**Adjusting the share of S replaced by Se to set the formation energy of NbCu3S4 (P-43m)**

For NbCu3S4 (P-43m), we searched for the share of S replaced by Se yielding a formation energy of −0.601 eV/atom within 0.005 eV/atom, with each run calculated at the PBE level in VASP. Runs can be carried out only at 0, 25, 50, 75 and 100 %, with no intermediate settings.

A first calculation at 100 % gives a value of −0.532 eV/atom.

With the first run placed at one end of the range of settings and its result too high, all remaining candidates lie on a single side. Among them, 75 % comes next, and it gives −0.557 eV/atom.

From a straight line through the last two points, the target should lie at roughly 31 %. The run at 25 %, the nearest setting available, yields −0.603 eV/atom.

Since this is within the tolerance, the search is complete after three runs.